# Finding a wanted formation energy among crystals that contain potassium

In this section I look among 10 crystals that contain potassium for one whose formation energy is −2.9196 eV/atom, to within 0.0700 eV/atom. Each candidate was calculated in turn with LDA, using SIESTA 5.4.2. From earlier calculations, the volume per atom of each candidate is already known. I list these values in the following table.

```
candidate,structure,volume per atom (Å³)
KTiSn2O6,Amm2,18.73
K2BrCl,R-3m,30.33
K2TaSbO6,P4/mmm,12.41
KNaTaNbO6,Pmmm,12.19
KGaSO,Pmm2,19.67
KNaLi2Te2,Pccm,25.52
KInSeO,Pmm2,24.66
K4Mg4Sb3As,I4mm,28.78
KZnF3,cubic perovskite,12.63
KNaLi2Te2,Pmma,25.64
```

Earlier results for crystals that contain potassium show that those with a larger volume per atom mostly have a higher formation energy. I use this to guide the choice of the next candidate. I began with K4Mg4Sb3As, for which the formation energy comes out as −0.6853 eV/atom. As the value is too high, I went on to KNaTaNbO6, whose volume per atom of 12.19 Å³ is smaller. The calculation gives −3.0307 eV/atom. A straight line through the last two results puts the target at a volume per atom of about 12.98 Å³. Of the remaining candidates, KZnF3 comes nearest, at 12.63 Å³, and it gives −2.9183 eV/atom. That matches the target of −2.9196 eV/atom, and the search among the crystals is complete.